The share of Si replaced by Ga required for Si5Ge2C3 (Cm) to have a lattice parameter a of 11.910 Å, within a tolerance of 0.020 Å, is found through a series of r2SCAN calculations in VASP. Runs can be carried out at 0, 6.67, 10 and 20 %, and at no other setting.

At 6.67 %, the initial run gives 11.663 Å.

To learn which way to move from a value below the target, a second calculation is carried out at 0 %. It gives 11.491 Å.

A straight line through the last two runs reaches the target at about 16.2 %. The nearest available setting is 20 %, which gives 11.916 Å.

The target of 11.910 Å is thereby met within the tolerance, and the search ends after three runs.